Adjusting the share of Th replaced by Y to set the density of states near the Fermi level of ThN (rock salt)

We sought the share of Th replaced by Y at which the density of states near the Fermi level of ThN (rock salt) reaches 0.26 states/eV per atom, within 0.01 states/eV per atom, using r2SCAN calculations in VASP. Runs can be carried out only at 0, 25, 50 and 75 %, with no intermediate settings.

A first calculation at 25 % gives a value of 0.37 states/eV per atom.

The result lies above the target. Because the direction of change is not yet known, a second run at 75 % was performed, which gives 0.17 states/eV per atom.

From a straight line through the last two points, the target should lie at roughly 52 %. The run at 50 %, the nearest setting available, yields 0.26 states/eV per atom.

After three runs, the setting 50 % yields 0.26 states/eV per atom, which satisfies the target of 0.26 states/eV per atom.